I go through 8 crystals that contain magnesium one by one, calculating the volume per atom with HSE12 in the unnamed code, until one is within 0.60 Å³ of 23.86 Å³. I already have the mean atomic mass for each of them:

| candidate | structure | mean atomic mass (u) |
|---|---|---|
| Mg6TeSe5 | C2/m | 56 |
| MgTe | rock salt | 76 |
| Mg2VO3 | C2/m | 25 |
| Mg6Te5Se | C2/m | 72 |
| Mg2TaO3 | P-3m1 | 46 |
| Mg2NbO3 | P-3m1 | 32 |
| Mg3Te2Se | Immm | 68 |
| MgSe | rock salt | 52 |

In earlier results for crystals that contain magnesium, mean atomic masses and volumes per atom mostly rise together, a higher mean atomic mass with a larger volume per atom. That guides which candidate I try.

The first crystal I calculate is MgTe, with a volume per atom of 26.01 Å³. Since the value is too high, I pick Mg6Te5Se, whose mean atomic mass is lower at 72 u. Result: 25.07 Å³. Taking the last two results as a straight line, the target lies at a mean atomic mass near 67 u, so I calculate Mg3Te2Se (68 u) next: 24.13 Å³. This crystal meets the target of 23.86 Å³, and the search is over.